The question is which of 14 crystals of space group C2/c has a mean nearest-neighbour distance of 1.988 Å, within 0.040 Å. I calculate the mean nearest-neighbour distance for one candidate at a time with PET-MAD-S 1.6 in UPET 0.3.1.

The table lists the known mean atomic mass of each candidate.

| candidate | mean atomic mass (u) |
|---|---|
| TiSiGe | 49.5 |
| Ta2VC3 | 74.8 |
| MgSiO3 | 20.1 |
| Lu3InN4 | 87.0 |
| Ag2PbO2 | 91.0 |
| SiO2 | 20.0 |
| SbSe2 | 93.2 |
| SbO2 | 51.3 |
| SbS2 | 62.0 |
| SrSe2C2N2 | 42.5 |
| PtRu2 | 132.4 |
| Pb3TeSe2 | 151.2 |
| Ta2O5 | 63.1 |
| Nb2O2F3 | 39.3 |

For crystals of space group C2/c, earlier results show the mean atomic mass and the mean nearest-neighbour distance mostly rising together: a higher mean atomic mass, a larger mean nearest-neighbour distance. I choose the candidates with this in mind. I begin with Ag2PbO2 and obtain a mean nearest-neighbour distance of 2.126 Å. The last value is too high. I continue with Lu3InN4, whose mean atomic mass of 87.0 u is lower, and get 2.337 Å. The result for Lu3InN4 moved away from the target, against the rule of thumb. The mean atomic mass is clearly not all that counts. I continue the search. With the result above the target, I go to a lower mean atomic mass and calculate SbS2 (62.0 u). It gives 2.518 Å. With SbS2, the value moved away from the target. This shows that the mean atomic mass is not the only thing that counts. I continue. With the result above the target, I go to a lower mean atomic mass and calculate SiO2 (20.0 u). It gives 1.608 Å. I estimate with a straight line through the last two results that the target lies at a mean atomic mass of about 37.5 u. The nearest remaining candidate, Nb2O2F3 (39.3 u), gives 2.009 Å. This crystal is the one I was looking for, so the search ends here.